### Picking a crystal by its band gap from crystals of space group I-4

We search 12 crystals of space group I-4 for one with a band gap of 3.284 eV, allowing 0.200 eV either way. Each candidate is calculated on its own, with PBE in VASP. Each candidate's volume per atom is known from earlier calculations, as shown in this table:

```
candidate	volume per atom (Å³)
MgHg4Te4Se	35.108
VAlSn2O8	10.650
Mg2ZnHgTe4	33.719
Sc2CdTe4	38.077
ZrHfGeSnO8	11.191
AlCuSi2N4	10.022
LuTaSi2O8	9.940
BaNiSnTe4	32.195
Al4As3PO16	16.772
AlNO4	11.346
Cu2HgSiS4	19.869
GaInAg2S4	23.637
```

Earlier results tell us something useful about crystals of space group I-4: when the volume per atom is larger, the band gap is mostly smaller. This guides which candidate we pick.

1. Our first candidate, Mg2ZnHgTe4, gives 1.125 eV.
2. Since the result is too low, the next candidate should have a smaller volume per atom. We take GaInAg2S4 (23.637 Å³) and get 0.622 eV.
3. Here the rule of thumb fails, since GaInAg2S4 gives a value further from the target. The volume per atom is not all that matters, so we keep searching. To bring the value up, we go to a crystal with a smaller volume per atom: LuTaSi2O8, at 9.940 Å³. This gives 3.400 eV.

So this is the crystal we were looking for, and the search stops here after three runs.